We look for the pressure that brings the lattice parameter b of VCuBr2F (P2/m) to 3.586 Å, with a tolerance of 0.010 Å, using r2SCAN calculations in VASP 6.6.1. Calculations are possible at 0, 2.5, 5 and 10 GPa, but not at any setting in between.

The first run, at 5 GPa, gives 3.525 Å. The current value is too low, and pressure usually shortens the lattice parameters. This points towards 0 GPa, where the result is 3.646 Å.

A straight line through the last two runs reaches the target at about 2.5 GPa. The nearest available setting is 2.5 GPa, which gives 3.580 Å. As this falls within the tolerance, we stop the search, having made three runs in total.